Searching films with (11-20) faces for a target electron affinity

The question is which of 14 films with (11-20) faces has an electron affinity of 4.79 eV, within 0.08 eV. The electron affinity is calculated with PBEsol in the unnamed code, one candidate at a time. The following table collects the band gap of each candidate from earlier calculations.

```
candidate,crystal structure,film,band gap (eV)
In3AsPN(11-20),P3m1,6.0 Å,0.51
RbSrCO3F(11-20),P-6m2,7.9 Å,3.62
ZnCdSeS(11-20),R3m,4.0 Å,2.25
Cd5TeSeS3(11-20),R3m,4.2 Å,2.03
AsP(11-20),R3m,9.1 Å,0.15
ScAlGaN3(11-20),P3m1,4.8 Å,1.40
Al3InN4(11-20),P3m1,8.0 Å,1.42
BeCdHgSe3(11-20),P3m1,4.1 Å,2.01
Cd2H2BrClO2(11-20),P3m1,5.5 Å,2.65
BaMg2As2(11-20),P-3m1,11.2 Å,1.01
SnC(11-20),wurtzite,"8.9 Å, H-capped",2.18
SrCdSnH2(11-20),P3m1,9.5 Å,0.51
In3P2N(11-20),P3m1,7.9 Å,0.75
CaCu2S2(11-20),P-3m1,11.5 Å,1.21
```

The choice is guided by earlier results for films with (11-20) faces: in these, a larger band gap mostly comes with a smaller electron affinity.

The first candidate is RbSrCO3F(11-20), with an electron affinity of 1.69 eV. A value that is too low calls for a smaller band gap, so In3AsPN(11-20), whose band gap is 0.51 eV, is calculated next, giving 4.51 eV. From a linear estimate, the target should correspond to a band gap of about 0.20 eV. Next is AsP(11-20), whose band gap of 0.15 eV is nearest to that, giving 4.83 eV. This is the crystal sought, and the search ends.